For Ge2PNO (Cc), the biaxial strain in the (001) plane that gives a minimum direct gap of 2.047 eV, within 0.020 eV, is sought with PBEsol calculations in GPAW 26.7.0 with local orbitals. Runs can be made at 0, +1.2, +2.4 and +3.6 % and at no other settings.

The first run, at 0 %, gives 2.231 eV.
The first run used the extreme setting and gave a value that is too high, so only settings on one side remain. The next is +2.4 %, which gives 2.090 eV.
The last two runs, joined by a straight line, point to about +3.1 %. +3.6 % is the closest available and gives 1.993 eV.
The target of 2.047 eV lies between the results for +2.4 % and +3.6 %, the two neighbouring settings, and is matched by neither within tolerance, so no setting is found. +2.4 % is closest, with 2.090 eV. A linear estimate between them gives about +2.9 %.

Run log, in the order the calculations were made:

```
strain (%)  minimum direct gap (eV)
0                             2.231
2.4                           2.090
3.6                           1.993
```